### Mo2TeSe3 (P3m1): density as controlled by biaxial strain in the (0001) plane

Using PBE+D3(BJ) in VASP, the biaxial strain in the (0001) plane was adjusted from run to run to bring the density of Mo2TeSe3 (P3m1) to 7.360 g/cm³, within 0.030 g/cm³. The available settings are limited to -1.2, 0, +1.2 and +2.4 %.

At 0 %, the starting point, the result is 7.418 g/cm³. The current value is too high, and stretching a crystal usually lowers its density. The search therefore continued with +2.4 %, which produced 7.144 g/cm³.

The target falls between 0 % and +2.4 %. A run at +1.2 %, within that range, returns 7.278 g/cm³. No setting meets the target. The results for the neighbouring settings 0 % and +1.2 % lie either side of 7.360 g/cm³, but neither falls within the tolerance. The closer of the two is 0 %, at 7.418 g/cm³, and a straight line between them reaches 7.360 g/cm³ at about +0.5 %.